The aim of this search is to find the pressure at which the lattice parameter a of GeBiSbSe4 (I-4m2) reaches 5.6622 Å, within 0.0100 Å. Each run is a PET-OMAD-S calculation in UPET. No run can be made at settings other than 0, 2, 4 and 8 GPa.

At 0 GPa, the first calculation gives 5.7162 Å.

The current result is too high. Since pressure usually shortens the lattice parameters, the next setting is chosen on the side that corrects this, which is 2 GPa. It gives 5.6581 Å.

At 2 GPa the value is 5.6581 Å, which is within the tolerance. The search is complete after two runs.